**How the share of Te replaced by S sets the density of CdTe (rock salt)**

The question here is at which share of Te replaced by S the density of CdTe (rock salt) comes to 5.854 g/cm³, to within 0.060 g/cm³. Calculations with r2SCAN in VASP are used to find it. Only the following settings can be computed: 0, 25, 50, 75 and 100 %.

The first run, at 25 %, gives 6.809 g/cm³. That lies above the target. To see which direction helps, we add a run at 0 %, and obtain 7.070 g/cm³. We moved the wrong way, and the next run is at 50 %, on the other side. It yields 6.530 g/cm³. Since the last step went the right way without going far enough, we take 75 %, further along. It yields 6.224 g/cm³. That step helped, though not enough, so we continue to 100 %. The result there is 5.896 g/cm³. The result is within the tolerance of the target value, so no further runs are needed. In total the search took five runs.